The target is an ionisation energy of 5.646 eV, with a tolerance of 0.060 eV. There are 16 films that contain aluminium to choose from. We calculate them one at a time, with revTPSS in VASP 6.6.1. All structures had been relaxed in advance. That relaxation used PBE, a different method.

For each candidate, the band gap has been calculated before. These values are collected below.

| candidate | crystal structure | film | band gap (eV) |
|---|---|---|---|
| AlGa2Sb2As(100) | Imm2 | 8.6 Å | 0.5 |
| Y2Al2SeO5(11-20) | – | 11 Å, Se at the surface | 2.8 |
| LiAlO2(001) | P4_12_12 | 9.4 Å | 3.9 |
| AlN(11-20) | – | 8 Å, Al at the surface | 2.8 |
| YSc2AlN4(110) | – | 10 Å, Al at the surface | 0.4 |
| Al3In2N5(11-20) | – | 8 Å, In at the surface | 0.9 |
| Al3As2N(100) | I-4m2 | 9.4 Å | 0.5 |
| AlBiO3(001) | C2/m | 13.5 Å | 1.7 |
| AlAs(110) | zinc blende | 22.3 Å | 1.0 |
| AlIn2N3(100) | – | 10 Å, In at the surface | 0.8 |
| InAlSb2(11-20) | R3m | 6.8 Å | 0.2 |
| AlGa2As3(010) | Imm2 | 12.2 Å | 1.0 |
| Al2AsP(11-20) | R3m | 9.9 Å | 0.9 |
| AlIn2AsP2(11-20) | P3m1 | 8.3 Å | 1.4 |
| Al5AsP4(100) | I-4 | 17.6 Å | 0.6 |
| Al4SbAs2P(11-20) | R3m | 4.1 Å | 2.0 |

The band gap is a good guide here. For films that contain aluminium, earlier results show that a larger band gap mostly means a higher ionisation energy. We choose candidates with this in mind. First we calculate InAlSb2(11-20). The result is 4.819 eV. This falls short of the target. Next we look for a larger band gap. We take AlIn2AsP2(11-20), whose band gap is 1.4 eV. It yields 5.329 eV. A straight line through the last two results puts the target at a band gap of about 2.1 eV. Of the remaining candidates, Al4SbAs2P(11-20) comes nearest (2.0 eV), and it gives 5.654 eV. This crystal is the one we wanted. The search ends after three runs.